Goal: a volume per atom of 19.1 Å³ for ZrHfNi2Sn2 (R3m), within 0.1 Å³, set by biaxial strain in the (11-20) plane. All runs are MACE-MPA-0 calculations in MACE. The answer must come from runs at 0, +1.5, +3 and +4.5 %, since these are the only settings that can be computed.

Starting at +4.5 % gives 20.1 Å³.

The current value is too high, and stretching a crystal usually gives it more volume. The search therefore moves to +3 %. The result there is 19.8 Å³.

From a straight line through the last two points, the target lies near -0.5 %. At 0 %, the nearest setting, the result is 19.1 Å³.

The result lies within the tolerance, and no further runs are needed.

The table below lists all runs described above, in the order in which they were made.

| strain (%) | volume per atom (Å³) |
|---|---|
| 4.5 | 20.1 |
| 3 | 19.8 |
| 0 | 19.1 |